Using VASP with LDA, we search for the biaxial strain in the (001) plane that gives Ta2O5 (Pmmn) a minimum direct gap of 2.635 eV, accepting any result within 0.002 eV of this value. As a preliminary step, the crystal structures had been relaxed with PBEsol, and these structures were then used unchanged. The setup permits computations at 0, +0.75, +1.5 and +2.25 %, and no further settings are included in the series.

The first run, at 0 %, gives 2.751 eV.

The extreme setting used in the first run produced a value that was too high, which leaves only one side of the range open. The run with +1.5 % follows and gives 2.630 eV.

With the target between the outcomes at 0 % and +1.5 %, the search moves to +0.75 %, a setting between the two, where the result is 2.634 eV.

Since this falls inside the tolerance, the search ends, after three runs in total.